### Band gap of C (diamond) as a function of pressure

Task: find the pressure at which C (diamond) has a band gap of 4.185 eV (tolerance 0.005 eV). Method: LDA, in Elk. All structures were first relaxed with PBEsol. Given: calculations can be carried out at 0, 5, 10, 15 and 20 GPa and at no intermediate or further setting.

First result, at 15 GPa, is 4.209 eV. The result exceeds the target. To find the direction, a second run is made at 20 GPa, giving 4.234 eV. Estimate (straight line, last two runs): 10.2 GPa. Available setting closest to it: 10 GPa, with 4.184 eV. This is close enough to the target, and the search ends here after three runs.